# Thickness of a film with (11-20) faces as a route to a target ionisation energy in Zn2SeS (P3m1)

At what thickness of a film with (11-20) faces does the ionisation energy of Zn2SeS (P3m1) reach 6.013 eV within 0.007 eV? Runs with LDA in VASP 6.6.1 settle this. Calculations are available only at 3.8, 5.8, 7.7 and 9.6 Å, so the answer must be chosen from these settings.

Starting at 3.8 Å gives 6.156 eV.

The opening run, at the outermost setting, returned a value that is too high. The remaining candidates all lie on one side of it, so 7.7 Å follows, with a result of 6.106 eV.

The change was in the right direction yet fell short, and 9.6 Å is tried next, with 6.016 eV as the result.

This meets the target of 6.013 eV within the tolerance, and no further runs are needed.